This section looks for the strain along [0001] under uniaxial stress at which the mean nearest-neighbour distance of InP (wurtzite) comes to 2.5885 Å (to within 0.0005 Å). The calculations use PET-OMat-S in UPET. Only the settings 0, +1.2, +2.4 and +3.6 % are available for calculation.

A first calculation at 0 % yields 2.5783 Å. So far the result is too low. Given that stretching a crystal usually moves its atoms apart, the setting on the side indicated is +2.4 %, and it yields 2.5850 Å. A linear estimate from the last two runs puts the target at roughly +3.7 %. We therefore run at +3.6 %, the closest available setting, and obtain 2.5884 Å. This is within the tolerance of the target, and the search is complete.